**Selection from crystals with the zinc-blende structure for a given maximum zone-centre phonon frequency without LO shift**

Which of 12 crystals with the zinc-blende structure has a maximum zone-centre phonon frequency without LO shift of 465.0 cm⁻¹, within 10.0 cm⁻¹? Maximum zone-centre phonon frequency without LO shift is calculated one candidate at a time with MACE-MPA-0+D3(BJ) in MACE.

From earlier calculations, the candidates have the following mean nearest-neighbour distances.

```
candidate  mean nearest-neighbour distance (Å)
ZnS                                      2.330
BN                                       1.565
InAs                                     2.653
HgS                                      2.568
BeSe                                     2.234
GaSb                                     2.652
InP                                      2.564
AlSb                                     2.659
BSb                                      2.280
GaP                                      2.359
HgSe                                     2.683
CdSe                                     2.659
```

Among crystals with the zinc-blende structure, a larger mean nearest-neighbour distance has mostly gone with a lower maximum zone-centre phonon frequency without LO shift in earlier results. The choice follows this. Beginning with InP, the result is 293.6 cm⁻¹. The value lies below the target, and a candidate with a smaller mean nearest-neighbour distance is taken: GaP (2.359 Å), which gives 341.8 cm⁻¹. That is too low, so the next candidate has a smaller mean nearest-neighbour distance: BeSe, with 2.234 Å. It gives 478.1 cm⁻¹. Linear estimate from the last two results: mean nearest-neighbour distance about 2.246 Å. Closest remaining is BSb, at 2.280 Å, giving 462.3 cm⁻¹. This crystal meets the target of 465.0 cm⁻¹ within tolerance. Search ends.